Locating the biaxial strain in the (100) plane at which YSc2GaN4 (I4/mmm) reaches the wanted band gap

Task for YSc2GaN4 (I4/mmm): tune the biaxial strain in the (100) plane until the band gap hits 0.364 eV, within 0.009 eV. All runs use PBEsol in VASP. The setup allows runs at -3, -2, -1 and 0 % and at no other settings.

First run at -2 %: 0.297 eV. That is too low, and one run does not show which way to go. A second run at -3 % gives 0.231 eV. Drawing a straight line through the last two points puts the target near -1.0 %. At -1 %, the nearest option, we obtain 0.360 eV. That is within the tolerance. The search takes three runs in total.